Calculations with PBE in VASP 6.6.1 serve to find the biaxial strain in the (110) plane at which the minimum direct gap of YClO (P4/nmm) equals 4.656 eV within 0.020 eV. Runs could be performed at 0, +1.5, +3 and +4.5 % and at no other settings.

A first calculation at 0 % gives 5.125 eV. The value from the first run, made at an extreme setting, exceeds the target. With the search thus confined to one side, +3 % follows and gives 4.837 eV. Drawn through the last two runs, a straight line meets the target at about +4.9 %. The next run is at +4.5 %, the nearest setting, and gives 4.645 eV. This lies within the tolerance, and the search ends after three runs.